The question is at which biaxial strain in the (110) plane the density of V3Co (Pm-3n) equals 6.93 g/cm³, to within 0.02 g/cm³. It is answered by PET-OMat-S calculations carried out in UPET 0.3.1. Runs are available only at the following settings: -2, -1, 0, +1 and +2 %.

Starting at 0 %, the result is 7.01 g/cm³. The current result is too high. It is known that stretching a crystal usually lowers its density. Accordingly, +2 % is chosen next. Result: 6.85 g/cm³. A straight line through the last two runs reaches the target at about +1.0 %. The nearest available setting is +1 %, which gives 6.93 g/cm³. The result agrees with the target of 6.93 g/cm³ within the tolerance. The search is complete after three runs.